Which biaxial strain in the (110) plane gives ZrTiS4 (I-4m2) a density of 3.431 g/cm³, within 0.006 g/cm³? Runs with PBEsol in VASP settle it. Runs can be done only at -1, 0, +1 and +2 %.

The run at 0 % comes first and returns 3.510 g/cm³. So far the result is too high, and stretching a crystal usually lowers its density. The search therefore moves to +2 % and obtains 3.429 g/cm³. That meets the target 3.431 g/cm³ within the tolerance. Search complete after two runs. Between the runs, interpolation gives about +1.95 % for a value of exactly 3.431 g/cm³.